## Matching a wanted ionisation energy within films with (110) faces

Which of 10 films with (110) faces has an ionisation energy of 4.835 eV, within 0.080 eV? We answer this one candidate at a time. Each calculation uses PBEsol in GPAW.

The band gaps below are taken from earlier calculations, one per candidate.

```
candidate	crystal structure	film	band gap (eV)
BaS(110)	rock salt	15.7 Å	1.57
NaI(110)	rock salt	9.1 Å	3.30
Zn2TeSe(110)	–	8 Å, Te at the surface	1.66
ZnSe2(110)	Pa-3	6.6 Å	0.75
InCuSe2(110)	I-42d	10.2 Å	0.54
Ge(110)	diamond	4.0 Å, H-capped	1.79
SiS2(110)	I-42d	11.4 Å	2.38
CdF2(110)	fluorite	21.0 Å	2.75
Al5P3N2(110)	–	10 Å, N at the surface	0.28
GaP(110)	zinc blende	7.8 Å	1.16
```

The choice rests on earlier results for films with (110) faces. There, a larger band gap mostly comes with a higher ionisation energy.

1. We start with CdF2(110). The result is 7.360 eV.
2. This is too high. So a crystal with a smaller band gap comes next. That is Al5P3N2(110), with a band gap of 0.28 eV. It gives 4.800 eV.

Target reached: Al5P3N2(110) gives 4.800 eV. In total, two runs were made.